In this exercise we ask at which pressure the minimum direct gap of Mg2Ge (antifluorite) reaches 1.85 eV, within 0.02 eV. We answer the question with r2SCAN calculations in GPAW. The calculations in this exercise can only be run at the following settings: 0, 1, 2 and 3 GPa.

The first calculation, at 0 GPa, yields 1.66 eV. Run one took an extreme setting and fell short. Settings on one side are all that is left. Trying 1 GPa gives 1.77 eV. A straight line through the last two runs reaches the target at about 1.7 GPa. The nearest available setting is 2 GPa, and it gives 1.86 eV. The result is within the accepted tolerance, so we can stop.